### Transverse strain of ScGa2InN4 (P3m1) as a function of strain along [0001] under uniaxial stress

We want the strain along [0001] under uniaxial stress at which ScGa2InN4 (P3m1) has a transverse strain of 0.13 %, with a tolerance of 0.03 %. Each run is a PBEsol calculation in the unnamed code. Runs can be done at -1, -0.5, +0.5 and +1 %, and at no other setting.

Starting at −1 %, the calculation gives 0.28 %.

At this point the result is too high. It is known that a crystal that is stretched in one direction usually shrinks across it. Applying this, the next setting is −0.5 %, and the run gives 0.14 %. This result is within the tolerance, and the search ends after two runs.